## Finding the pressure at which Pt3Sn (Cu3Au type) reaches a target longitudinal speed of sound

I looked for the pressure that brings the longitudinal speed of sound of Pt3Sn (Cu3Au type) to 4.473 km/s, within 0.030 km/s, using PET-OMAD-S in UPET and trying one setting after another. Bear in mind that the calculations can be set up at 0, 3, 6, 9 and 12 GPa and at no other settings.

The first run, at 0 GPa, gave 3.967 km/s.

With the first run at the very end of the range and its value too low, there was just one direction left to go. 6 GPa came next and gave 4.156 km/s.

The value moved toward the target without reaching it, so the next run was at 9 GPa, further in the same direction, and came out at 4.321 km/s.

Drawing a straight line through the last two results puts the target at roughly 11.8 GPa. The closest setting I could use was 12 GPa, and there the result was 4.490 km/s.

Since this lies within the tolerance, the search was complete after four runs.